Using PW91 in FLEUR, we calculate the minimum direct gap of 11 crystals of space group I4/mmm one by one until one comes within 0.100 eV of 1.490 eV. We relaxed the structures with PBEsol first and then ran the calculations on them. We already have the mean atomic mass for each candidate, so we list it here:

| candidate | mean atomic mass (u) |
|---|---|
| ZrHf2O6 | 60.5 |
| Sc3In2N5 | 43.5 |
| Bi2SeO2 | 105.8 |
| Ba3SO2 | 79.3 |
| Sc2GaN3 | 33.6 |
| Pb3Te2S | 151.5 |
| Ba3TeO2 | 95.3 |
| Ba3SeO2 | 87.2 |
| Na3Li2F5 | 17.8 |
| Mg2ZnO3 | 27.0 |
| Na3In2F5 | 39.4 |

The choice is guided by a trend seen in earlier results for crystals of space group I4/mmm: the ones with a higher mean atomic mass mostly have a smaller minimum direct gap.

The first candidate is Ba3SO2, and its minimum direct gap comes out as 1.877 eV.

That is too high, so we pick a crystal with a higher mean atomic mass next: Ba3TeO2, whose mean atomic mass is 95.3 u. It gives 1.498 eV.

This is close enough to the target of 1.490 eV, so the search ends with this crystal after two runs.